**The uniaxial strain along z that gives Nb (bcc) a chosen shortest interatomic distance**

Runs with LDA in the unnamed plane-wave code determine the uniaxial strain along z at which Nb (bcc) has a shortest interatomic distance of 2.837 Å, within 0.002 Å. Only the settings -3, -2.5, -2, -1.5, -1, -0.5, 0, +0.5, +1, +1.5, +2, +2.5 and +3 % are available for this search.

The initial setting is −2 %, and the result is 2.795 Å. The current value is too low. It is known that stretching a crystal usually moves its atoms apart. This points the search to +1 %, and the run there gives 2.823 Å. A linear estimate from the last two runs puts the target near +2.50 %. The run at +2.5 %, the closest setting available, gives 2.837 Å. The value falls within the tolerance of the target, which ends the search.